Which of these 14 films with (10-10) faces has an ionisation energy of 5.1 eV, within 0.1 eV? I answered this with PBEsol calculations in the unnamed code, one candidate after another.

Earlier calculations give the following band gap for the candidates:

| candidate | crystal structure | film | band gap (eV) |
|---|---|---|---|
| Zn2CdHg3Se3S3(10-10) | P31m | 6.2 Å | 1.71 |
| SiSn(10-10) | wurtzite | 11.0 Å, H-capped | 0.74 |
| GaN(10-10) | wurtzite | 11.0 Å | 1.60 |
| CdTe(10-10) | P3_121 | 13.1 Å | 0.57 |
| Al5GaN6(10-10) | – | 9 Å, Al at the surface | 2.82 |
| Li2HCl(10-10) | R-3m | 6.7 Å | 2.96 |
| Ga2InP3(10-10) | P6_3mc | 6.8 Å | 1.12 |
| BaNaP(10-10) | P-62m | 13.6 Å | 0.62 |
| AlP(10-10) | wurtzite | 16.7 Å | 1.72 |
| MgZnSe2(10-10) | R-3m | 5.5 Å | 0.84 |
| Mg2SnS3(10-10) | P-3m1 | 6.6 Å | 1.81 |
| AlN(10-10) | wurtzite | 13.5 Å | 2.75 |
| AlAs(10-10) | wurtzite | 17.4 Å | 1.47 |
| Ga4BN5(10-10) | – | 14 Å, B at the surface | 1.88 |

In earlier results for films with (10-10) faces, the band gap and the ionisation energy mostly rise together, with a larger band gap usually meaning a higher ionisation energy. This guides my choice. Starting with Ga4BN5(10-10), I obtain an ionisation energy of 5.9 eV. To bring the value down I go to a smaller band gap: Ga2InP3(10-10) at 1.12 eV gives 5.1 eV. That matches the target of 5.1 eV, so the search ends here after two runs.